**Finding the biaxial strain in the (001) plane that gives Ni5Ir3Si6Ge2 (Pm) a target density**

The density of Ni5Ir3Si6Ge2 (Pm) should come to 8.90 g/cm³, within 0.02 g/cm³. Runs with PET-OMat-S in UPET 0.3.1 search for the biaxial strain in the (001) plane that gives it. The only available settings are -2, -1, 0, +1 and +2 %.

The first run, at 0 %, gives 9.05 g/cm³. The value so far is too high. Since stretching a crystal usually lowers its density, the next run uses +1 %, which gives 8.98 g/cm³. Drawing a straight line through the last two results puts the target near +2.1 %. The closest available setting is +2 %, which gives 8.91 g/cm³. That is close enough to the target of 8.90 g/cm³, and the search stops after three runs.